Among 13 point defects in crystals that contain oxygen, the aim was to find one with a substitution energy of 5.2 eV, within 0.3 eV. Each candidate was calculated separately with optPBE-vdW in VASP 6.6.1.

For each candidate, the change in volume per atom was known from earlier calculations. The values were as follows.

| candidate | crystal structure | defect | change in volume (%) |
|---|---|---|---|
| GeO2 | Pbcn | Se-doped, cell of 24 atoms | 9.21 |
| La2BiO2 | I4/mmm | S-doped, cell of 25 atoms | 3.68 |
| BaFeO3 | P6_3/mmc | Co-doped, cell of 30 atoms | 0.03 |
| InGaZnO4 | R3m | Nb-doped, cell of 28 atoms | 0.76 |
| SnO2 | P4_2/mnm | Y-doped, cell of 24 atoms | 3.42 |
| ZnO | zinc blende | Ag-doped, cell of 32 atoms | 1.84 |
| La2O3 | P-3m1 | V-doped, cell of 45 atoms | -0.70 |
| CaWO4 | I4_1/a | Mo-doped, cell of 24 atoms | -0.17 |
| AlAgO2 | Pna2_1 | P-doped, cell of 32 atoms | 3.77 |
| WO3 | P4/ncc | In-doped, cell of 32 atoms | 6.81 |
| MgO | rock salt | Ge-doped, cell of 54 atoms | 1.90 |
| Li3PO4 | Pmn2_1 | Br-doped, cell of 32 atoms | 8.22 |
| ScVO4 | I4_1/a | In-doped, cell of 24 atoms | 5.55 |

Earlier results for point defects in crystals that contain oxygen showed that those with a larger change in volume per atom mostly had a higher substitution energy, and this was used to guide the choice of candidates.

1. I started with Mo-doped CaWO4, which gave 0.5 eV.
2. The value was too low. The next candidate therefore had a larger change in volume per atom: P-doped AlAgO2, with 3.77 %, which gave 5.0 eV.

The result was within the tolerance, so this crystal was the one looked for.